At which biaxial strain in its plane does the maximum zone-centre phonon frequency without LO shift of AlCl3 (single layer) reach 484.91 cm⁻¹, within 1.00 cm⁻¹? Calculations with PET-MAD-S 1.6+D3(BJ) in UPET 0.3.1 answer this question. For this search, the permitted settings are -2, -1, 0, +1 and +2 % and no others.

At 0 %, the first run gives 490.45 cm⁻¹. This is above the target, and one run does not show which way to go, so a second run is made at -2 %. It gives 503.22 cm⁻¹. Drawing a straight line through the last two results puts the target near +0.9 %, so the next run is at +1 %. It gives 484.37 cm⁻¹. With this, the search is complete after three runs.